Finding a prescribed effective hole mass within crystals that contain hafnium

Which of 12 crystals that contain hafnium has an effective hole mass of 0.397 mₑ, to within 0.050 mₑ? To answer this, the effective hole mass is calculated for one candidate at a time, with PBEsol in VASP 6.6.1.

The table below lists the band gap of each candidate, taken from earlier calculations.

```
candidate           structure  band gap (eV)
HfPbN2                 P4/nmm          0.610
Ca3Zr2HfN6               C2/m          0.371
Zr4Hf2Ni3Pt3Ge6         P-4m2          0.438
HfSi2GeO8                Cmm2          2.629
HfSnSe2S2                  C2          0.982
NaScHf2O6               I-42m          3.189
Hf2N2O                   C2/m          1.921
HfSi3O8                  P3m1          4.596
HfSn5N8                   I-4          0.357
LuHfNO2                  Pmma          1.006
HfCdSi2O7                  C2          3.651
HfGaAu           half-Heusler          0.572
```

Since earlier results for crystals that contain hafnium show the effective hole mass mostly to be larger when the band gap is larger, the candidates are chosen with this in mind.

1. Starting with HfSnSe2S2, we obtain an effective hole mass of 0.798 mₑ.
2. As the result lies above the target, the next choice is HfSn5N8, with a smaller band gap of 0.357 eV. It gives 0.362 mₑ.

The result fits the target, so this is the crystal in question. In all, two runs were made.